## Finding a crystal with a set maximum zone-centre phonon frequency without LO shift among crystals that contain indium

The question for this entry: which of 12 crystals that contain indium has a maximum zone-centre phonon frequency without LO shift of 573.67 cm⁻¹, within 10.00 cm⁻¹? We calculate the maximum zone-centre phonon frequency without LO shift with LDA in GPAW 26.7.0, one candidate at a time. Below is the mean atomic mass of each candidate, known before the search starts.

```
candidate           mean atomic mass (u)
GaIn2SbAs2 (I-4m2)                 95.16
ZnIn2Se2S2 (Cmm2)                  73.87
GaInSbAs (R3m)                     95.31
GaInSb2 (P3m1)                    107.02
AlGaInAs3 (P3m1)                   72.72
In2CS (R3m)                        68.43
Y2InN3 (P-3m1)                     55.78
Ga2In2Te3Se (Fmm2)                103.86
AlIn2AsP2 (I-4m2)                  65.58
Ti2InAg (P4mm)                     79.61
In2BAsP2 (I-4m2)                   62.89
LiInSe2 (P3m1)                     69.93
```

Among crystals that contain indium, a higher mean atomic mass mostly goes with a lower maximum zone-centre phonon frequency without LO shift, according to earlier results. This tells us where to look first.

We start with LiInSe2, which gives 416.92 cm⁻¹. Too low. The next candidate is Y2InN3, with a lower mean atomic mass of 55.78 u, and it gives 574.58 cm⁻¹. This is close enough to the target of 573.67 cm⁻¹, and the search ends with this crystal after two runs.